# The volume per atom of InAs (zinc blende) as a function of share of As replaced by Bi

At which share of As replaced by Bi does the volume per atom of InAs (zinc blende) reach 38.077 Å³, within 0.500 Å³? We answered this with calculations using r2SCAN+D4 in the unnamed code. The available runs are restricted to 0, 25, 50, 75 and 100 %, and intermediate settings were not computed.

At 75 %, the starting point, the result is 35.425 Å³.

As the result is too low and the direction is not yet known, a second run at 100 % followed, giving 38.110 Å³. That is close enough to the target, 38.077 Å³, and the search stops here after two runs.